Calculations with CHGNet 0.3.0 in the chgnet package serve to find the pressure at which the density of W4MoN5 (Cm) equals 14.41 g/cm³ within 0.03 g/cm³. No settings other than 0, 4, 8 and 12 GPa were accessible to the calculations.

A first calculation at 12 GPa gives 15.02 g/cm³.

It is known that pressure raises the density. As the current value is too high, the next run uses 8 GPa and gives 14.83 g/cm³.

A linear estimate from the last two runs puts the target near -0.8 GPa. The closest setting available is 0 GPa, which gives 14.43 g/cm³.

With this value inside the tolerance, no further runs are needed.